Calculations with r2SCAN in VASP are used to find the share of Br replaced by Cl at which the density of Cs2SnPbBr6 (Fm-3m) is 3.876 g/cm³, within 0.030 g/cm³. Calculations can be carried out only at 0, 33.3, 66.7, 83.3 and 100 %.

A first calculation at 0 % gives 4.370 g/cm³. The search began at an extreme of the available settings. The value obtained there was too high, which leaves only settings on one side. Of these, 66.7 % is taken next and gives 3.991 g/cm³. Linear estimation from the last two results places the target near 87 %. The closest setting available is 83.3 %, where the value is 3.882 g/cm³. With this result inside the tolerance, the search ends.